At which thickness of a film with (110) faces does the minimum direct gap of HfSiO4 (I4_1/amd) come to 4.47 eV, within 0.03 eV? We run PBEsol calculations in VASP to find out. At present the workflow accepts just the settings 4.7, 7, 9.3 and 11.6 Å.

The first result is 4.56 eV, at 11.6 Å.

At the outermost setting the first run gives a value that is too high. The remaining candidates all lie on one side, and the next run, with 7 Å, gives 4.27 eV.

With the target bracketed by 7 Å and 11.6 Å, we choose 9.3 Å next and obtain 4.47 eV.

The value is close enough to 4.47 eV, so no further runs follow.

We list the runs from this report in the table below, keeping the order in which they were made.

| thickness (Å) | minimum direct gap (eV) |
|---|---|
| 11.6 | 4.56 |
| 7 | 4.27 |
| 9.3 | 4.47 |